# Dependence of the electron affinity of SiS2 (P4_2/nmc) on the number of layers

At which number of layers does the electron affinity of SiS2 (P4_2/nmc) come to 4.331 eV, within 0.006 eV? I answered this with calculations using LDA in ABINIT. The crystal structures had been relaxed with r2SCAN+D3(BJ) before these calculations. Only 1, 2, 3 and 4 layers can be used as settings.

A first run at 2 layers results in 4.286 eV. The result falls short of the target, but from one run I cannot tell whether to increase or decrease the setting. A second run at 4 layers gives 4.335 eV. This falls within the tolerance, which ends the search after two runs.